This report follows a search among 10 crystals of space group Imm2 that contain oxygen. The target is a shear modulus of 101.6 GPa within 3.0 GPa, and we calculate each candidate with PBEsol in VASP.

Earlier calculations provide the formation energy of each candidate, listed below.

```
candidate	formation energy (eV/atom)
ZnSiO3	-2.203
Mg2Zn3O5	-1.966
Na3PN2O6	-1.224
BaSc2TiO6	-3.278
MgSiO3	-2.734
MgZnAl2Ga2O8	-2.487
SrSc2TiO6	-3.305
HfSiGeSnO8	-2.394
CsRb5O6	-1.094
SiSnC2O8	-1.609
```

The search relies on earlier results for crystals of space group Imm2 that contain oxygen, in which a higher formation energy mostly comes with a lower shear modulus.

We start with ZnSiO3, which gives 95.1 GPa.

We are below the target and move to a lower formation energy: HfSiGeSnO8, at -2.394 eV/atom, yields 102.7 GPa.

This is the crystal in question, and the search ends after two runs.